The question is at which pressure the volume per atom of SrSnO3 (cubic perovskite) reaches 13.662 Å³, within 0.040 Å³. I answer it with PET-OMat-S calculations in UPET. Keep in mind that the setup allows 0, 2.5, 5 and 10 GPa and nothing else.

The first result, at 0 GPa, is 13.908 Å³. At this point the result is too high, and pressure lowers the volume per atom. That points to 5 GPa, and the run there gives 13.464 Å³. From the last two runs, a linear estimate gives about 2.8 GPa. The nearest available setting is 2.5 GPa, and there I get 13.677 Å³. It falls within the tolerance, which ends the search after three runs.